## Exercise: finding a target formation energy among crystals that contain magnesium

The task is to find, among 12 crystals that contain magnesium, one with a formation energy of -0.912 eV/atom within 0.040 eV/atom. Candidates are calculated one after another using PBE+D3(BJ) in VASP.

The following table gives the volume per atom for each candidate, as found in earlier calculations.

```
candidate               volume per atom (Å³)
MgPbO2 (Amm2)                          14.24
Mg2PI (R3m)                            29.04
MgSe (wurtzite)                        25.83
MgSn3O4 (Amm2)                         17.31
MgSnS2 (I4mm)                          21.05
Mg2AsBr (P3m1)                         25.92
MgB2Cl8 (P-3m1)                        24.53
MgZnH4O4 (C2/m)                         8.01
Mg3SeS2 (P-3m1)                        17.99
MgAl2SnO6 (P-3m1)                      11.27
Sr2MgCu2Bi2O8 (I4/mmm)                 13.84
Mg2SbS2 (P6_3/mmc)                     22.99
```

To guide the choice, we rely on earlier results for crystals that contain magnesium: where the volume per atom is larger, the formation energy is mostly higher as well.

Our first candidate, MgZnH4O4, gives -1.490 eV/atom.

This is too low, so the next candidate should have a larger volume per atom: MgPbO2, with 14.24 Å³. It gives -1.639 eV/atom.

Contrary to the rule of thumb, MgPbO2 takes us further from the target. Clearly the volume per atom does not decide everything, but we carry on. To bring the value up, we pick a crystal with a larger volume per atom: Mg2SbS2, at 22.99 Å³. This gives -0.598 eV/atom.

A straight line through the last two results puts the target at a volume per atom of about 20.35 Å³. Of the remaining candidates, MgSnS2 comes nearest (21.05 Å³), and it gives -0.917 eV/atom.

That is within the tolerance, so the search ends here after four runs.